Goal: among 14 crystals of space group Pm that contain phosphorus, find one whose longitudinal speed of sound is 4.99 km/s, allowing 0.10 km/s either way. We run SevenNet-l3i5 in SevenNet for one candidate at a time. For each candidate, the mean nearest-neighbour distance is already known from earlier calculations:

```
candidate      mean nearest-neighbour distance (Å)
Al3In5Sb5P3                                   2.60
Ga4In2Sb4AsP                                  2.58
Ga4In4SbAs6P                                  2.55
Al2Ga3InP6                                    2.39
Ga4In2Sb5P                                    2.61
TaWMo2As2P2                                   2.47
Mn3FeCo4P4                                    2.24
Al2GaIn5Sb5P3                                 2.60
Rb2Cd8As5P                                    2.79
In6SbAs3P2                                    2.65
MnFe3Co4P4                                    2.21
Ta2NbAs2P                                     2.56
Ga4In2Sb3As2P                                 2.56
Al3GaPN3                                      1.96
```

Among crystals of space group Pm that contain phosphorus, a larger mean nearest-neighbour distance has mostly gone together with a lower longitudinal speed of sound in earlier results, which helps guide the choice here.

The first candidate is MnFe3Co4P4, and its longitudinal speed of sound comes out as 5.50 km/s.

To bring the value down, we choose a crystal with a larger mean nearest-neighbour distance, namely Mn3FeCo4P4 (2.24 Å). The result is 5.64 km/s.

The result for Mn3FeCo4P4 went the wrong way, so the mean nearest-neighbour distance alone does not decide it. We continue with the search. To bring the value down, we choose a crystal with a larger mean nearest-neighbour distance, namely Al2Ga3InP6 (2.39 Å). The result is 5.85 km/s.

For Al2Ga3InP6, the value went the wrong way despite the rule of thumb. Clearly the mean nearest-neighbour distance does not tell the whole story, but we keep going. To bring the value down, we choose a crystal with a larger mean nearest-neighbour distance, namely Ga4In4SbAs6P (2.55 Å). The result is 4.02 km/s.

Drawing a straight line through the last two points, the target should be near a mean nearest-neighbour distance of 2.47 Å. We take TaWMo2As2P2 (2.47 Å), the nearest one left, and get 5.02 km/s.

This crystal meets the target of 4.99 km/s within the tolerance, and the search ends.